Search among crystals of three elements for a specified Young's modulus

A crystal with a Young's modulus of 184 GPa, within a tolerance of 10 GPa, is sought among 10 crystals of three elements. Calculations are performed one crystal at a time, with PET-OMat-S in UPET.

The volume per atom of each candidate is known from earlier calculations and is listed below.

| candidate | volume per atom (Å³) |
|---|---|
| SnSeS (R3m) | 26.053 |
| MgZnO2 (P-4m2) | 12.325 |
| Mn2Co3Pt2 (I4/mmm) | 12.219 |
| Ni2SbBr (P-4m2) | 20.760 |
| Hf5TiN6 (P2/m) | 11.367 |
| KAsS2 (R-3m) | 23.521 |
| Sc5Al2N7 (R-3m) | 10.650 |
| Si4Ge7Pb3 (Cm) | 26.197 |
| YIn2N3 (C2/c) | 13.628 |
| Ti2SiC (Pmn2_1) | 12.279 |

Among crystals of three elements, a larger volume per atom has mostly been found together with a lower Young's modulus in earlier results, and the search is guided accordingly.

Starting with Ni2SbBr, a value of 37 GPa was obtained. As the last result is too low, MgZnO2, with a smaller volume per atom (12.325 Å³), was calculated next and gave 121 GPa. Being below the target, the result points to a smaller volume per atom. For Sc5Al2N7 (volume per atom 10.650 Å³), the calculation gave 354 GPa. Joining the last two results by a straight line, the target corresponds to a volume per atom of approximately 11.872 Å³. The calculation for Mn2Co3Pt2, the nearest remaining candidate at 12.219 Å³, gave 283 GPa. As the last result is too high, Ti2SiC, with a larger volume per atom (12.279 Å³), was calculated next and gave 228 GPa. The search was ended without a match. On the basis of the results so far and the rule that guided the search, the wanted crystal is expected to have a volume per atom between 12.279 Å³ and 12.325 Å³, but none of the untried candidates falls in that range. The closest result was obtained for Ti2SiC, at 228 GPa.